For Ge3Sn5O8 (Cm), the band gap depends on the pressure. The aim is a band gap of 1.400 eV, within 0.010 eV. We calculate it with rev-vdW-DF2 in Quantum ESPRESSO. Runs are possible at 0, 0.5, 1 and 1.5 GPa, and at no other setting.

At 0 GPa, the starting point, the value is 1.421 eV. The value from the first run is too high. That run used the outermost setting, so nothing lies further in that direction. We therefore turn to 1 GPa, and obtain 1.316 eV. The target is enclosed by the runs at 0 GPa and 1 GPa. We therefore try 0.5 GPa, between them, and obtain 1.364 eV. The target of 1.400 eV falls between the results of 0 GPa and 0.5 GPa, which are adjacent settings. Both miss the tolerance. We therefore report 0 GPa as the closest, with 1.421 eV. A linear estimate gives about 0.18 GPa for the target.